Among 8 crystals of space group P4/mmm, we look for one with a maximum zone-centre phonon frequency without LO shift of 686.38 cm⁻¹ ± 20.00 cm⁻¹. Candidates are calculated one by one with MACE-MPA-0+D3(BJ) in MACE. Each candidate's bulk modulus, as found in earlier calculations, is given in the table.

| candidate | bulk modulus (GPa) |
|---|---|
| Cs2BaPbCl6 | 21.1 |
| NaLaZr2O6 | 171.6 |
| Ba2YBiO6 | 112.4 |
| CuAgCl2 | 55.1 |
| Ba2ZrPbO6 | 131.7 |
| CsRbPb2Cl6 | 23.3 |
| Sr2ZrPbO6 | 136.9 |
| SrCaHf2O6 | 173.2 |

In earlier results for crystals of space group P4/mmm, bulk moduli and maximum zone-centre phonon frequencies without LO shift mostly rise together. A higher bulk modulus thus suggests a higher maximum zone-centre phonon frequency without LO shift.

For CuAgCl2, the first candidate, the maximum zone-centre phonon frequency without LO shift is 236.84 cm⁻¹. Too low, so next a crystal with a higher bulk modulus: NaLaZr2O6, at 171.6 GPa. It gives 789.47 cm⁻¹. Drawing a straight line through the last two results gives a bulk modulus of about 149.9 GPa. The closest remaining crystal is Sr2ZrPbO6, at 136.9 GPa, with 746.35 cm⁻¹. Too high, so next a crystal with a lower bulk modulus: Ba2ZrPbO6, at 131.7 GPa. It gives 697.51 cm⁻¹. This is the crystal sought, and the search stops here after four runs.